Among 13 crystals that contain selenium, one was sought whose minimum direct gap came to 1.883 eV, to within 0.060 eV. The candidates were calculated one by one with PBE0, using PySCF. The atomic positions and cells had been relaxed with PBE before the present calculations were made.

The mean atomic mass of each candidate was already known and is listed in the following table.

| candidate | structure | mean atomic mass (u) |
|---|---|---|
| GePb3Se4 | P4/mmm | 126.26 |
| Cd2SeS | P3m1 | 83.96 |
| Zn2SeS | P3m1 | 60.45 |
| Pb2SeS | R-3m | 131.36 |
| LiSbTeSe | P3m1 | 83.82 |
| ZnSe | zinc blende | 72.18 |
| Cd2Hg2SeS3 | P3m1 | 100.14 |
| ZnCdSeS | P3m1 | 72.21 |
| Cd2TeSe | P3m1 | 107.85 |
| CdSe | wurtzite | 95.69 |
| Cd2HgSeS2 | P3m1 | 94.75 |
| Pb2TeSe | P3m1 | 155.24 |
| AgBiSe2 | R-3m | 118.70 |

The selection was guided by earlier results for crystals that contain selenium, in which the minimum direct gap was mostly smaller where the mean atomic mass was higher. The first candidate was Zn2SeS, whose minimum direct gap came out at 2.982 eV. As the value was above the target, AgBiSe2 was calculated next, having a higher mean atomic mass, 118.70 u. It gave 1.866 eV. The search ended with AgBiSe2, whose value of 1.866 eV was close enough to 1.883 eV.